Target: a volume per atom of 20.36 Å³ for ZnGa2S4 (I-4), within 0.01 Å³. The strain along [100] under uniaxial stress is varied, and each run is calculated with PBEsol in VASP. Results can be obtained for -1, -0.5, 0, +0.5 and +1 %, but not for intermediate or other settings.

A first run at −0.5 % gives 20.32 Å³. The current value is too low, and stretching a crystal usually gives it more volume. The search therefore moves to 0 %, which yields 20.36 Å³. This satisfies the target within tolerance, and the search ends.